## On the share of N replaced by P required for a given volume per atom of Al2In3AsN4 (R3m)

Which share of N replaced by P brings the volume per atom of Al2In3AsN4 (R3m) to 19.4 Å³, within 0.4 Å³? Calculations with PET-OMAD-S in UPET 0.3.1 can answer this. It should be said that the calculations are restricted to 0, 50, 87.5 and 100 %.

At 87.5 %, the calculation gives 22.7 Å³. The value is above the target. Since one point does not indicate the direction, I tried 0 % next, which gave 15.6 Å³.

A straight line through the last two runs reaches the target at about 47 %. The nearest available setting is 50 %, which gave 19.4 Å³. The result is within the tolerance, which ends the search after three runs.

For reference, the table below lists all runs described above, in the order in which they were made.

```
share replaced (%),volume per atom (Å³)
87.5,22.7
0,15.6
50,19.4
```